At which biaxial strain in the (110) plane does the band gap of MgC2 (rutile) reach 3.445 eV, within 0.007 eV? sX-LDA calculations in VASP answer this. Structures come from a prior relaxation with r2SCAN. No setting other than -0.8, 0, +0.8 and +1.6 % can be run.

The search starts at −0.8 %, which gives 3.347 eV. An extreme setting was tried first and returned a value below the target. The search continues on the one side left, with +0.8 %, which gives 3.446 eV. This matches the target within the tolerance. The search ends here, after two runs.